The aim is to find, among 12 crystals that contain oxygen, one with a maximum zone-centre phonon frequency without LO shift of 509.2 cm⁻¹, within 20.0 cm⁻¹. Candidates are calculated one after another with PBEsol+U in the unnamed code.

For each candidate, the mean nearest-neighbour distance is already known from previous calculations. The table lists these values.

```
candidate   structure  mean nearest-neighbour distance (Å)
ZnAlInO4          R3m                                1.949
TiO2         P4_2/mnm                                1.955
TiO2           rutile                                1.955
Sr2TiGeO6       Fm-3m                                2.067
SiO2           rutile                                1.765
SrCeO3           P3m1                                2.282
RbScO2       P6_3/mmc                                2.234
KLaZr2O6       P4/mmm                                2.215
Mg3Zn2CdO6       P31m                                1.992
CuScO2       P6_3/mmc                                1.906
TiSiO4          F-43m                                1.654
ZrTiPb2O6        Pmm2                                2.039
```

The search relies on a trend seen in earlier results for crystals that contain oxygen. Those with a larger mean nearest-neighbour distance mostly have a lower maximum zone-centre phonon frequency without LO shift.

ZnAlInO4 is calculated first. The result is 677.0 cm⁻¹.

The result is above the target. A crystal with a larger mean nearest-neighbour distance is next, KLaZr2O6 at 2.215 Å, and it gives 753.9 cm⁻¹.

The rule of thumb fails for KLaZr2O6, whose result moved away from the target. The mean nearest-neighbour distance is only part of the picture. The search goes on. Since the value is too high, SrCeO3 is chosen next for its larger mean nearest-neighbour distance, 2.282 Å. It gives 517.2 cm⁻¹.

This crystal meets the target, which ends the search after three runs.